Crystals that contain chromium: screening by effective electron mass

Using PBE in GPAW, candidates from 12 crystals that contain chromium are calculated one after the other until one has an effective electron mass within 0.06 mₑ of 0.64 mₑ.

Known band gaps of the candidates, taken from earlier calculations:

| candidate | structure | band gap (eV) |
|---|---|---|
| CrInO3 | R3c | 0.871 |
| LiCrAsCl | P3m1 | 0.795 |
| SrNbCrPbO6 | F-43m | 0.757 |
| K2MgCrF6 | I4/mmm | 1.223 |
| ScCrO3 | R32 | 1.295 |
| NaCrSe2 | R-3m | 0.794 |
| LiCrAsBr | P3m1 | 0.491 |
| BaNbCrPbO6 | F-43m | 0.873 |
| CrCuAsBr | R3m | 0.499 |
| La2CrAlO6 | R-3 | 1.820 |
| ScCrAu2O4 | P-3m1 | 1.057 |
| Cr2CdS4 | spinel | 0.510 |

Guiding the choice: in earlier results for crystals that contain chromium, those with a larger band gap mostly had a larger effective electron mass.

A first calculation on Cr2CdS4 returns 0.25 mₑ.

Below target, so the next pick is SrNbCrPbO6, whose band gap, 0.757 eV, is larger. Result: 0.61 mₑ.

Found it. This crystal meets the tolerance after two runs.